We look for the share of Si replaced by Ga at which Si (P6_3/mmc) has a lattice parameter c of 6.36 Å. A result within 0.01 Å of this counts as a match. All runs use PBEsol in GPAW 26.7.0. The settings available to us are limited to 0, 2.78, 6.25 and 25 %, so the search has to stay within these values.

The first run, at 0 %, gives 6.33 Å.

With 2.78 %, the next run gives 6.36 Å. We chose this setting because the first run, made at one end of the range, gave a value that was too low, which leaves only the settings on one side.

This is within the tolerance, so we stop. In total the search needed two runs.